For WS2 (R3m), the pressure is varied until the density is 8.38 g/cm³ within 0.01 g/cm³. Each run is a PET-OMAD-S+D3(BJ) calculation in UPET. Possible settings: 0, 0.5, 1 and 1.5 GPa only.

A first calculation at 0 GPa yields 8.34 g/cm³. Current result too low, and pressure raises the density, so the search moves to 1 GPa. Result: 8.45 g/cm³. The last two runs give a linear estimate of about 0.36 GPa. Nearest available: 0.5 GPa, with 8.40 g/cm³. Search ends without a match. 8.38 g/cm³ lies between the results of the neighbours 0 GPa and 0.5 GPa, yet both miss the tolerance. 0.5 GPa comes closest at 8.40 g/cm³, and linear interpolation puts the target near 0.33 GPa.